## Determination of the strain along [001] under uniaxial stress that sets the minimum direct gap of SiGe5N8 (F-43m)

At which strain along [001] under uniaxial stress does the minimum direct gap of SiGe5N8 (F-43m) come to 1.875 eV, to within 0.006 eV? Calculations with PBE in GPAW are used to find out. Only the settings 0, +0.5, +1 and +1.5 % can be run.

At 0 %, the calculated value is 1.915 eV. Run 1 was made at an extreme setting. Its result exceeds the target, which leaves the settings on one side as the only candidates. +0.5 % follows and yields 1.873 eV. The deviation from the target is within the tolerance, which ends the search.